Which of 12 crystals that contain fluorine has a maximum zone-centre phonon frequency without LO shift of 421.0 cm⁻¹, to within 10.0 cm⁻¹? To answer this, the maximum zone-centre phonon frequency without LO shift is calculated with PET-MAD-S 1.6 in UPET for one candidate at a time. For each candidate, the volume per atom has been determined in earlier calculations. These values are collected below.

```json
[
  {"candidate": "La2BrNF2 (P-6m2)", "volume per atom (Å³)": 21.03},
  {"candidate": "Sc2BiF9 (Cmmm)", "volume per atom (Å³)": 18.75},
  {"candidate": "SnPbBr2F2 (P4mm)", "volume per atom (Å³)": 22.04},
  {"candidate": "BaGaGeF (P4/nmm)", "volume per atom (Å³)": 22.26},
  {"candidate": "Ag4AsF (R-3m)", "volume per atom (Å³)": 17.32},
  {"candidate": "KNa2InF6 (Fm-3m)", "volume per atom (Å³)": 18.20},
  {"candidate": "Ag2PtF6 (P-3m1)", "volume per atom (Å³)": 12.84},
  {"candidate": "ScZn2Te3F (P-6m2)", "volume per atom (Å³)": 21.40},
  {"candidate": "Li4CuF5 (R-3m)", "volume per atom (Å³)": 8.60},
  {"candidate": "K2PbIF6 (Fm-3m)", "volume per atom (Å³)": 24.49},
  {"candidate": "Na2TlWF6 (Fm-3m)", "volume per atom (Å³)": 19.61},
  {"candidate": "K2TlWF6 (Fm-3m)", "volume per atom (Å³)": 19.80}
]
```

The choice is guided by a trend in earlier results for crystals that contain fluorine: those with a larger volume per atom mostly show a lower maximum zone-centre phonon frequency without LO shift.

The first candidate is K2TlWF6, for which the maximum zone-centre phonon frequency without LO shift comes out as 507.5 cm⁻¹. This result is too high, so a crystal with a larger volume per atom is taken next: BaGaGeF, with a volume per atom of 22.26 Å³. It gives 262.9 cm⁻¹. The last two results, joined by a straight line, point to a volume per atom of about 20.67 Å³. This is best matched among the remaining candidates by La2BrNF2 (21.03 Å³), for which the value is 475.1 cm⁻¹. A straight line through the preceding two results meets the target at a volume per atom of approximately 21.34 Å³. The candidate closest to this is ScZn2Te3F, with 21.40 Å³, and it yields 282.3 cm⁻¹. The search concluded without a result after four runs. Taken together with the guiding criterion, the computed values indicate a volume per atom between 21.03 Å³ and 21.40 Å³ for the sought crystal, but no untried candidate lies within that range. Of the crystals studied, La2BrNF2 came nearest, with 475.1 cm⁻¹.